Runs with PBEsol in the unnamed code are used to pin down the biaxial strain in the (0001) plane at which the band gap of AlInO3 (P6_3/mmc) equals 2.081 eV, to within 0.020 eV. We can run at -2, -1, 0, +1 and +2 % and at no other settings.

At -1 % the calculation returns 2.384 eV. The value is above the target. With only one point the direction is unknown, so we try -2 %, which gives 2.479 eV. The last two runs, joined by a straight line, point to roughly +2.2 %. Running at +2 %, the nearest available, gives 2.091 eV. That is within the tolerance of the target, so the search stops here after three runs.